## Selection by band gap from crystals of four elements

This section searches 14 crystals of four elements for a band gap of 0.42 eV ± 0.08 eV. Calculations use PBE+D3(BJ) in Quantum ESPRESSO, one candidate at a time. Input structures: relaxed with PBEsol.

Known values of mean atomic mass for all candidates:

| candidate | mean atomic mass (u) |
|---|---|
| ZnCdGe2O6 (R3) | 42 |
| Ba6SiSnO10 (I-42m) | 63 |
| ZnPbAsP (P3m1) | 95 |
| CdHg3Te3Se (Pmm2) | 147 |
| MgZn2CdO4 (Pm) | 41 |
| Al2GaInO6 (R3) | 33 |
| GaInSbP (P3m1) | 84 |
| LiBTeS (Pmm2) | 44 |
| Cd4AsPCl2 (P1) | 78 |
| Cd4Pb2Se3S3 (P3m1) | 100 |
| Cd4AsPCl2 (Pm) | 78 |
| Cd2HgSe2S (Imm2) | 103 |
| MgZnCd2Se4 (P222_1) | 79 |
| GaIn3Sb2P2 (Cmm2) | 90 |

In earlier results for crystals of four elements, mean atomic mass and band gap mostly move in opposite directions: a higher mean atomic mass means a smaller band gap. This informs which candidate is tried.

Candidate 1: GaIn3Sb2P2, result 0.00 eV. Below target. A candidate with a lower mean atomic mass is taken: Cd4AsPCl2 (P1), mean atomic mass = 78 u, giving 0.37 eV. This crystal is the one that was looked for.